This memo tracks a search on WSiC2 (P6_3mc). The biaxial strain in the (0001) plane is varied until the mean nearest-neighbour distance is 1.97 Å within 0.01 Å. All runs use PET-OMat-S in UPET. Runs are possible at -1.5, 0, +1.5 and +3 % only.

First run, at -1.5 %: 1.93 Å. The value so far is too low. Since stretching a crystal usually moves its atoms apart, the next setting is 0 %. It gives 1.94 Å. The step was too small. Going further, to +1.5 %, gives 1.95 Å. The last step went the right way but not far enough. Next is +3 %, further on. It gives 1.97 Å. This is within the tolerance. The search ends after four runs.